# Finding the biaxial strain in the (010) plane at which GaIn4Sb2As3 (Cm) reaches a chosen volume per atom

To see at which biaxial strain in the (010) plane GaIn4Sb2As3 (Cm) attains a volume per atom of 29.15 Å³, within 0.06 Å³, we run a sequence of calculations with PBEsol in VASP 6.6.1. The calculations are limited to a fixed set of settings, namely -1.6, -0.8, 0, +0.8 and +1.6 %, and no values in between are available.

The first run, at 0 %, gives 29.42 Å³.

The value so far is too high. Since stretching a crystal usually gives it more volume, the next setting should lie on the side this indicates, and so we take -0.8 %, which gives 29.12 Å³. With this the target of 29.15 Å³ is reached within the tolerance, and the search ends after two runs.